The question addressed is which biaxial strain in the (001) plane brings the mean nearest-neighbour distance of Li6Hf2O7 (C2/c) to 2.0356 Å, within 0.0030 Å. Answers are obtained from PET-OMat-S calculations carried out in UPET. Calculations are available only at the following settings: -3, -1.5, 0, +1.5 and +3 %.

A first calculation is made at 0 % and returns 2.0081 Å. The result up to this point is too low. Given that stretching a crystal usually moves its atoms apart, the setting +1.5 % is examined next. It gives 2.0250 Å.

According to a linear estimate based on the last two runs, the target should be met at about +2.4 %. At +3 %, the nearest setting that can be used, the result is 2.0371 Å. This agrees with the target of 2.0356 Å within the tolerance, and the search ends after three runs.

For reference, all runs discussed so far are collected below, in chronological order.

```
strain (%)	mean nearest-neighbour distance (Å)
0	2.0081
1.5	2.0250
3	2.0371
```